# On the biaxial strain in the (010) plane at which Pb2TeSe (Pm) attains a set in-plane stress

The biaxial strain in the (010) plane is to be found at which Pb2TeSe (Pm) has an in-plane stress of −2.219 GPa, within 0.200 GPa. Calculations are done with PET-MAD-S 1.6 in UPET. Calculations are possible at -3, -1.5, +1.5 and +3 % and at no other setting.

First, +3 % is tried, giving 1.417 GPa. So far the result is too high. It is known that more stretching needs more tensile stress. The next setting was therefore +1.5 %, which gave 0.819 GPa. The last step went the right way, but not far enough. Further on, −1.5 % gives −1.004 GPa. A straight line through the two latest results meets the target at about −3.5 %. The setting −3 % is taken as nearest and gives −2.318 GPa. This result lies within the tolerance, so no further runs are needed. Total: four runs.